## Locating the thickness of a film with (010) faces that sets the density of states near the Fermi level of TiSiGe (C2/c)

Calculations with PBEsol in Quantum ESPRESSO 7.5 were used to find the thickness of a film with (010) faces at which TiSiGe (C2/c) has a density of states near the Fermi level of 0.48 states/eV per atom, within 0.01 states/eV per atom. No setting other than 4.2, 8.4, 12.5 and 16.7 Å is accessible to the calculations.

We started at 12.5 Å and obtained 0.51 states/eV per atom.
The value was too high, but one run cannot show the direction. We therefore ran a second calculation at 16.7 Å and obtained 0.48 states/eV per atom.
This meets the tolerance. In total, the search required two runs.